### Finding the biaxial strain in the (001) plane at which Hf2VN3 (P2/m) reaches a given volume per atom

At what biaxial strain in the (001) plane does the volume per atom of Hf2VN3 (P2/m) reach 10.632 Å³, to within 0.030 Å³? We answer this with calculations using MACE-MPA-0 in MACE. Runs are available only at -2.4, -1.2, 0, +1.2 and +2.4 %, and no intermediate settings may be used.

Our first run is made at 0 %, and it gives 10.926 Å³.

So far the value is too high. Since stretching a crystal usually gives it more volume, the next setting should lie on the side that corrects this, and we therefore try -2.4 %, which gives 10.648 Å³.

This is within the tolerance of the target, so the search ends here.